### Locating a required longitudinal speed of sound among crystals that contain platinum

Target: a longitudinal speed of sound of 5.39 km/s ± 0.10 km/s. Candidates: 16 crystals that contain platinum. Method: PET-OMAD-S, UPET, one candidate per run.

Earlier calculations give the following values of volume per atom for the candidates.

```
candidate	structure	volume per atom (Å³)
K2PtBr4	P4/mmm	33.1
LiPt2	cubic Laves	16.5
CdPt	WC type	16.8
TiPtSi	half-Heusler	16.6
PtPb	NiAs type	22.0
Pt3WSi4	Pm	14.8
Ta2PtW	Ama2	16.4
ZrPt3Si3Ge	Pm	15.7
BaPt2	cubic Laves	20.6
CuPt	P4/mmm	13.2
PtBi2	Pa-3	25.3
Ta2Al5Pt	P4/mmm	15.8
Be2PtRu	P4/mmm	10.8
LuPt3	Cu3Au type	16.4
Pt3Ru	Cu3Au type	14.6
Mg2PdPt	C2/m	15.9
```

Earlier results for crystals that contain platinum show that those with a larger volume per atom mostly have a lower longitudinal speed of sound. This guides the choice of candidates. Candidate 1: CuPt. Result: 4.17 km/s. Too low. Moving to a smaller volume per atom, the search takes Be2PtRu, whose volume per atom is 10.8 Å³, and obtains 5.36 km/s. This crystal is therefore the one sought, and no further candidates are examined.